Tuning the volume per atom of AlCuBrN (I2_12_12_1) by biaxial strain in the (001) plane

The question for AlCuBrN (I2_12_12_1) is which biaxial strain in the (001) plane puts its volume per atom at 16.54 Å³, allowing 0.03 Å³ either way. We find out with PET-MAD-S 1.6 calculations in UPET 0.3.1. Calculations were possible only at -1.6, -0.8, 0, +0.8 and +1.6 %.

The first run, at +1.6 %, gives 16.62 Å³. The value so far is too high. Since stretching a crystal usually gives it more volume, the next setting should lie on the side that corrects this, so we try 0 %, which gives 16.32 Å³. Drawing a straight line through the last two results, we expect the target at about +1.17 %. The nearest setting we can use is +0.8 %. It gives 16.47 Å³. Between the neighbouring settings +0.8 % and +1.6 %, the result passes from one side of 16.54 Å³ to the other, yet neither value is within the tolerance. We therefore keep +0.8 %, which gives 16.47 Å³. A straight line through the two results suggests that the target would be met at about +1.17 %.